What we want is the strain along [100] under uniaxial stress at which Zr3HfS8 (P1) has a band gap of 0.62 eV, give or take 0.01 eV. To find it, we run PBE calculations in Quantum ESPRESSO. Our options for the calculation are -2.4, -1.6, -0.8 and 0 %. Any answer has to be one of these.

We start at 0 % and get 0.77 eV. Look at where we started: an end of the range, and the value was already too high. Only one direction is left, so we go to -1.6 %, which gives 0.66 eV. From a linear estimate based on the last two runs, the target should be near -2.18 %, so the next run is at -2.4 %, the nearest available, giving 0.61 eV. So we are within the tolerance of the target and can stop here.